At which shear strain between [11-20] and [1-100] does the mean nearest-neighbour distance of NbN (WC type) reach 2.2034 Å, within 0.0008 Å? This is answered with LDA calculations in SIESTA 5.4.2. Runs are available only at 0, +1.5, +3 and +4.5 %.

Starting at +3 %, the calculation gives 2.1976 Å. The value is too low, and one run does not show the direction. A second run at +1.5 % gives 2.2030 Å. The target was 2.2034 Å. This result is within tolerance, and the search stops here.